The task is to find the strain along [11-20] under uniaxial stress at which Al4AsP3 (R3m) has a transverse strain of −0.25 %, within 0.03 %. The calculations use PBEsol in VASP. Results can be obtained at -1, -0.5, +0.5 and +1 % only.

A first calculation at −0.5 % yields 0.13 %. So far the value is too high. It is known that a crystal that is stretched in one direction usually shrinks across it. This points to +1 % as the next setting. The result is −0.27 %. This matches the target of −0.25 % within the tolerance. The search stops here. An exact value of −0.25 % would lie at about +0.925 %, by interpolation between the runs.